Task: find the pressure that brings the maximum zone-centre phonon frequency without LO shift of AlIn2AsP2 (P3m1) to 416.8 cm⁻¹ (tolerance 0.8 cm⁻¹). Method: PBE, program: VASP. Runs can be carried out at 0, 0.5, 1 and 2 GPa and at no other setting.

A first calculation at 2 GPa returns 425.9 cm⁻¹.

The first run used a setting at one end of the range, and its value was too high. Only settings on one side remain, so the next run uses 0.5 GPa. It gives 415.0 cm⁻¹.

The target lies between the results at 0.5 GPa and 2 GPa, so the next run is at 1 GPa, between the two. It gives 418.8 cm⁻¹.

Between 0.5 GPa and 1 GPa there is no further setting, and the target 416.8 cm⁻¹ falls between their results. Neither is within the tolerance. The best available setting is 0.5 GPa, which gives 415.0 cm⁻¹. Interpolating linearly gives an estimate of about 0.74 GPa.

The runs described above are listed below in the order in which they were made.

| pressure (GPa) | max. phonon at Γ, no LO shift (cm⁻¹) |
|---|---|
| 2 | 425.9 |
| 0.5 | 415.0 |
| 1 | 418.8 |